## Band gap of ZrGe2SnO6 (R3m) as a function of pressure

The pressure is varied until the calculated band gap of ZrGe2SnO6 (R3m) comes within 0.002 eV of 3.817 eV. All runs use HSE06@PBE in GPAW. The structures used here had been relaxed previously with a separate method, PBEsol. The setting can take only the values 0, 3, 6 and 9 GPa, and no others are available for calculation.

The search begins at 0 GPa, where the result is 3.665 eV. The value from the first run was too low, and that run already used an extreme setting. So the search can only go one way. 6 GPa comes next and gives 3.812 eV. The next run continues in the same direction, to 9 GPa, as the last step did not go far enough. It gives 3.817 eV. As this is within the tolerance of the target value, no further runs were made. The search required three runs.